## GaAlAs2 (R3m): setting the mean nearest-neighbour distance by strain along [0001] under uniaxial stress

The question is which strain along [0001] under uniaxial stress brings the mean nearest-neighbour distance of GaAlAs2 (R3m) to 2.4966 Å, within 0.0010 Å. Calculations with PBE in GPAW answer it. The available settings are -3, -1.5, 0, +1.5 and +3 %. No others can be run.

First setting: −3 %. Result: 2.4536 Å. So far the result is too low. Since stretching a crystal usually moves its atoms apart, the next setting is 0 %. It gave 2.4872 Å. Fitting a straight line to the last two points puts the target at about +0.8 %. The run at +1.5 %, the nearest option, gives 2.4935 Å.

The last step went the right way, but not far enough. The next run goes further, to +3 %. It gives 2.4968 Å. This is close enough to 2.4966 Å. The search is complete. For an exact 2.4966 Å, interpolation between runs suggests about +2.91 %.

Run log, in order of execution:

```
strain (%)  mean nearest-neighbour distance (Å)
−3                                       2.4536
0                                        2.4872
1.5                                      2.4935
3                                        2.4968
```